Adjusting the minimum direct gap of AlGa3O6 (R3) by biaxial strain in the (0001) plane

The biaxial strain in the (0001) plane is varied until the minimum direct gap of AlGa3O6 (R3) equals 3.284 eV to within 0.030 eV. Each run is a calculation with LDA in CP2K. Prior to these calculations, all structures were relaxed with PBE. Calculations are available only at the following settings: -3, -1.5, 0, +1.5 and +3 %.

An initial calculation at -3 % yields 3.338 eV.

At the extreme setting used first, the computed value is too high. The remaining settings lie on a single side, and 0 % is taken next. It gives 3.012 eV.

The target is enclosed by the runs at -3 % and 0 %. A calculation at -1.5 %, which lies between them, gives 3.192 eV.

The target of 3.284 eV lies between the results for -3 % and -1.5 %, which are neighbouring settings, but neither result is within the tolerance. The closer of the two is -3 %, with 3.338 eV. Linear interpolation between the two results places the target at about -2.4 %.